The aim was to find the pressure at which the density of TaMoC2 (R-3m) reached 11.904 g/cm³, within 0.020 g/cm³. Each run was a PET-MAD-S 1.6 calculation in UPET 0.3.1. Runs were possible only at 0, 3, 6 and 9 GPa.

A first run was made at 0 GPa, giving 11.652 g/cm³. At this point the result was too low. It is known that pressure raises the density, so the search moved to 3 GPa. This gave 11.776 g/cm³. From the last two runs, a linear estimate placed the target near 6.1 GPa. The closest setting that could be used was 6 GPa, where the value was 11.897 g/cm³. This met the target within the tolerance. In all, three runs were made.